Question: which of 15 crystals that contain strontium has a band gap of 3.0 eV, within 0.1 eV? Band gap was calculated one candidate at a time with SCAN in GPAW 26.7.0. Structures were not relaxed at this level but taken from an r2SCAN relaxation.

The table lists the candidates and their mean atomic mass, which is known in advance.

```
candidate   structure  mean atomic mass (u)
Sr2NbAlO6       Fm-3m                  39.1
Ba2SrTi3O9     P4/mmm                  43.3
SrZrPI            R3m                  84.2
Sr2InPd2         C2/c                 100.6
SrZn2As2        P-3m1                  73.6
SrSnP          P4/nmm                  79.1
SrIn2As2     P6_3/mmc                  93.4
BaSr3O4         Pm-3m                  58.0
SrHg2As2        P-3m1                 127.7
Na2SrSiS4       I-42m                  36.2
Na4SrCS         P-6m2                  32.0
BaSrO2         P4/mmm                  64.2
SrRu2O6         P-31m                  42.9
Sr2ZrSnO6       Fm-3m                  48.1
BaSrHfTiO6       Pmm2                  54.7
```

Previous results for crystals that contain strontium say that a higher mean atomic mass mostly means a smaller band gap, at least within this group. The search relies on that. The first run, for BaSrO2, gives 2.6 eV. Too low. Moving to a lower mean atomic mass, I ran BaSr3O4 (mean atomic mass 58.0 u) and got 2.9 eV. That is close enough to 3.0 eV to be within the tolerance, so this crystal is the one sought.